### Searching crystals that contain aluminium for a wanted longitudinal speed of sound

Among 11 crystals that contain aluminium, the aim is one with a longitudinal speed of sound of 8.491 km/s, within 0.200 km/s. Candidates are calculated one after another with PET-MAD-S 1.6 in UPET. Previous calculations provide the volume per atom for all candidates, as follows:

```
candidate,volume per atom (Å³)
AlGa5As3P3 (Cm),21.5
AlIn3SbAs3 (P3m1),28.5
Sc3AlGa3N7 (Cm),10.1
Li2AlGaTe4 (I-4),30.0
Al4SbAsP2 (Cm),23.2
Al2In8Sb3AsP6 (Pm),27.4
TaAlC2 (R-3m),10.4
Al5In2Sb6As (Cm),29.9
Al4Sb3As (Amm2),27.8
Ti3VAl2N2 (P3m1),12.7
Al2PN (Cm),14.7
```

Earlier results for crystals that contain aluminium show that those with a larger volume per atom mostly have a lower longitudinal speed of sound. I used this to choose the candidates. The search begins with Li2AlGaTe4, whose longitudinal speed of sound is 3.325 km/s. The value is too low, so a smaller volume per atom is needed. Sc3AlGa3N7, at 10.1 Å³, gives 8.489 km/s. This is the crystal in question. The search is finished after two runs.